The ionisation energy of sheets that contain zirconium: a search for a set value

The task is to find a crystal with an ionisation energy of 5.80 eV, within 0.03 eV. There are 10 sheets that contain zirconium to choose from. We calculate them one by one with rev-vdW-DF2 in CP2K. The band gap of every candidate is known from earlier calculations. Here they are.

| candidate | form | band gap (eV) |
|---|---|---|
| ZrHf3Se5S3 | single layer | 0.54 |
| ZrHf3SeS7 | single layer | 0.97 |
| ZrSeS | 2 layers | 0.60 |
| ZrHfO4 | single layer | 4.51 |
| ZrHfSe4 | single layer | 0.49 |
| ZrHf3Se8 | single layer | 0.53 |
| ZrHfS4 | single layer | 1.11 |
| ZrS3 | single layer | 1.18 |
| ZrHf3Se6S2 | single layer | 0.55 |
| ZrHf3S8 | 2 layers | 1.12 |

Earlier results hold a useful hint for sheets that contain zirconium. Those with a larger band gap tend to have a higher ionisation energy. So the band gap guides the search.

We begin with ZrHf3Se5S3 and obtain 5.96 eV. Too high. We need a smaller band gap, so we take ZrHfSe4 (0.49 eV). It gives 5.79 eV. This is the crystal we want. It took two runs to find it.